To find the biaxial strain in the (001) plane at which AlPt3 (Cu3Au type) attains a Fermi velocity of 3.883 ×10⁵ m/s, within 0.007 ×10⁵ m/s, we performed a series of AM05 calculations with SIESTA. The structures entering the calculations were taken from an earlier relaxation with r2SCAN. Since runs are possible only at -1.6, -0.8, 0, +0.8 and +1.6 %, the answer is restricted to these values.

An initial calculation at +0.8 % yields 3.802 ×10⁵ m/s. The result lies below the target. Because one run alone does not indicate the direction of change, we carried out a second calculation at −0.8 %, which yields 3.854 ×10⁵ m/s. The straight line defined by the last two results crosses the target at approximately −1.69 %, so the next run was made at −1.6 %, the nearest available setting. It yields 3.886 ×10⁵ m/s. This is close enough to the target of 3.883 ×10⁵ m/s to fall within the tolerance, which ended the search.

The runs described above are summarized in the following table in the sequence in which they were made.

```
strain (%)  mean Fermi velocity (×10⁵ m/s)
0.8                                  3.802
−0.8                                 3.854
−1.6                                 3.886
```